### Adjustment of strain along [100] under uniaxial stress toward a set volume per atom for SnPbTeSe (P4/mmm)

The target was a volume per atom of 30.198 Å³ for SnPbTeSe (P4/mmm), within 0.040 Å³, reached by varying the strain along [100] under uniaxial stress. The calculations used AM05 in VASP 6.6.1. Runs were possible only at -1.5, 0, +1.5 and +3 %.

The first run, at 0 %, gave 30.276 Å³.

It is known that stretching a crystal usually gives it more volume. Because the current value was too high, -1.5 % was chosen next. It gave 30.101 Å³. No available setting satisfied the tolerance. The two neighbouring runs, -1.5 % and 0 %, enclosed 30.198 Å³ between them. The nearer result belonged to 0 % (30.276 Å³), and linear interpolation indicated about -0.7 %.